**Setting the density of Zr5Hf5Pt6 (Amm2) through the choice of biaxial strain in the (001) plane**

Using UPET with PET-MAD-S 1.6, we change the biaxial strain in the (001) plane for Zr5Hf5Pt6 (Amm2) until its density lies within 0.008 g/cm³ of 13.261 g/cm³. Only 0, +0.5, +1 and +1.5 % are available as settings for the runs.

At 0 %, the first result is 13.367 g/cm³. The current result is too high. Because stretching a crystal usually lowers its density, the step goes to +0.5 %. It gives 13.318 g/cm³. From a straight line through the last two points, the target lies at about +1.08 %. At +1 %, the nearest available setting, the run gives 13.262 g/cm³. The target is met at +1 %, with 13.262 g/cm³, after three runs in total.